Finding the biaxial strain in the (001) plane for a target volume per atom in ZnGeN2 (Pna2_1)

At which biaxial strain in the (001) plane does the volume per atom of ZnGeN2 (Pna2_1) come to 12.014 Å³, within 0.040 Å³? This is answered with calculations in MACE 0.3.16, using MACE-MPA-0. We can run calculations at the following settings only: -2, -1, 0, +1 and +2 %.

We begin with a run at 0 %. This gives 11.842 Å³. The current value is too low. From physics, stretching a crystal usually gives it more volume. The search therefore moves to +2 %. This run gives 12.200 Å³. Drawing a straight line through the last two results gives about +1.0 % for the target. The nearest setting available is +1 %. It yields 12.021 Å³. The result lies within the tolerance. The search took three runs in total.